The question here is at which thickness of a film with (11-20) faces the work function of InTl (R-3m) reaches 3.777 eV, within 0.010 eV. It is answered with r2SCAN calculations in VASP. Atomic positions and cells were taken from a prior relaxation with PBE. Calculations for this entry are available only at 5.2, 7, 8.7 and 10.4 Å.

Starting at 8.7 Å, the calculation gives 3.686 eV.

The value lies below the target. With only one point it is unclear in which direction to move, so the next run is at 5.2 Å. It gives 3.933 eV.

With the target bracketed by the runs at 5.2 Å and 8.7 Å, a setting in between, 7 Å, is chosen, and it yields 3.770 eV.

With this the result falls inside the tolerance, so no further runs are needed.